Tuning the density of states near the Fermi level of TaNiSi (half-Heusler) by thickness of a film with (110) faces

The aim was to find the thickness of a film with (110) faces at which the density of states near the Fermi level of TaNiSi (half-Heusler) came to 0.398 states/eV per atom, within 0.010 states/eV per atom. The runs used WC in SIESTA 5.4.2. The atomic positions and cells came from an earlier relaxation with PBEsol. Only a fixed set of settings was available for the simulations: 4, 6, 7.9 and 9.9 Å.

Starting at 9.9 Å, the calculation returned 0.375 states/eV per atom.
Since the first run, at one end of the settings, had landed too low, the remaining candidates all lay on one side of it. The calculation at 6 Å followed and returned 0.608 states/eV per atom.
The target was bracketed by 6 Å and 9.9 Å. A run at 7.9 Å, in between, gave 0.403 states/eV per atom.
That settled it. The result lay within the tolerance, and three runs had been enough.